The task is to find the biaxial strain in the (001) plane at which Ge4TeSe2S (Pm) has a band gap of 1.26 eV, within 0.01 eV. For this, calculations are made with GLLB-SC in GPAW. The crystal structures used here had been relaxed beforehand with a different method, rev-vdW-DF2. For this question, the settings at which runs can be carried out are -0.5, 0, +0.5 and +1 %, and no others.

The search is started at 0 %, where 1.09 eV is obtained. Since the value is too low and the right direction is not yet known, a second run is made at -0.5 %. This gives 0.94 eV. By a linear estimate through the last two points, about +0.57 % would be needed. The run is therefore made at +0.5 %, the nearest available setting, and gives 1.23 eV. The direction of the last step was correct, but a larger change is needed. The calculation is therefore repeated at +1 %, and 1.26 eV is found. The value of 1.26 eV found at +1 % lies within the tolerance, so the search is finished after four runs.

The table below summarises the runs described above, listed in the order in which they were performed.

| strain (%) | band gap (eV) |
|---|---|
| 0 | 1.09 |
| -0.5 | 0.94 |
| 0.5 | 1.23 |
| 1 | 1.26 |